Screening of crystals with the half-Heusler structure by lattice parameter a

Which of 13 crystals with the half-Heusler structure has a lattice parameter a of 6.5591 Å, within 0.0400 Å? The lattice parameter a is calculated with PBEsol in VASP 6.6.1 for one candidate at a time. Each candidate's mean atomic mass is known in advance and appears in the following table.

| candidate | mean atomic mass (u) |
|---|---|
| ZnNiSb | 81.94 |
| CaCuBi | 104.20 |
| LiAlC | 15.31 |
| LiGaAu | 91.21 |
| YAuSn | 134.86 |
| LiZnSb | 64.69 |
| LaPdSn | 121.35 |
| LiAgTe | 80.80 |
| RuWSi | 104.33 |
| YPdSn | 104.68 |
| YCdPb | 136.17 |
| LiMgSn | 49.98 |
| ScPdSn | 90.03 |

Earlier results for crystals with the half-Heusler structure show that those with a higher mean atomic mass mostly have a larger lattice parameter a. This guides the choice of candidates. The calculation for LiAlC, taken first, yields 4.8915 Å. Because the result is too low, YAuSn is calculated next. Its mean atomic mass of 134.86 u is higher, and it yields 6.6366 Å. To bring the value down, the next candidate is LaPdSn, with a lower mean atomic mass of 121.35 u. Its result is 6.7745 Å. Against the rule of thumb, the result for LaPdSn lies further from the target. The mean atomic mass alone does not determine the outcome, so the search proceeds. Because the result is too high, YPdSn is calculated next. Its mean atomic mass of 104.68 u is lower, and it yields 6.5522 Å. This crystal fulfils the condition, which concludes the search.